Search over biaxial strain in the (001) plane for a target strain normal to the plane of GaP (zinc blende)

I wanted to find the biaxial strain in the (001) plane at which GaP (zinc blende) had a strain normal to the plane of -1.15 %, to within 0.20 %, and ran PBEsol calculations in Quantum ESPRESSO to find it. I was limited to runs at -2.4, -1.2, +1.2 and +2.4 %, so no intermediate settings were tried.

The starting point was -2.4 %, and the run there gave 2.07 %.

Since a crystal that is stretched in a plane usually gets thinner across it and the current value was too high, the next run went to -1.2 %. That run gave 1.03 %.

Drawing a straight line through the last two results put the target at roughly +1.3 %, so I ran the closest available setting, +1.2 %. It gave -1.17 %.

Since that was close enough to -1.15 %, no further runs were needed.